Finding the share of Ca replaced by Pb that gives CaSe (rock salt) the wanted lattice parameter a

The aim is to find the share of Ca replaced by Pb at which CaSe (rock salt) has a lattice parameter a of 6.1592 Å, to within 0.0100 Å. Each run uses PBE in GPAW 26.7.0. Calculations are available only at 0, 50, 75 and 100 %.

Starting at 100 %, the calculation returns 6.2083 Å. A value too high at the extreme setting leaves settings on one side only. Of these, 75 % comes next. Its result is 6.1569 Å. This is within the tolerance, and the search ends. An interpolation between the runs places the exact value of 6.1592 Å near 76.1 %.